For ZnSiN2 (Pna2_1), the share of Zn replaced by Mg is sought at which the lattice parameter b equals 6.36 Å within a tolerance of 0.01 Å. The lattice parameter b is calculated with PBEsol using VASP. Calculations are available only at 0, 25, 50, 75 and 100 %.

The first run, at 100 %, gives 6.47 Å.

A value that is too high at the very edge of the range leaves only one direction open. Accordingly, 75 % is tried next, with a result of 6.41 Å.

On a linear estimate from the last two points, the target would be met at about 54 %. A run at 50 %, the nearest setting available, gives 6.35 Å.

This satisfies the tolerance. The search therefore ends, having required three runs in total.

For reference, all runs are collected in the table below in chronological order.

| share replaced (%) | b (Å) |
|---|---|
| 100 | 6.47 |
| 75 | 6.41 |
| 50 | 6.35 |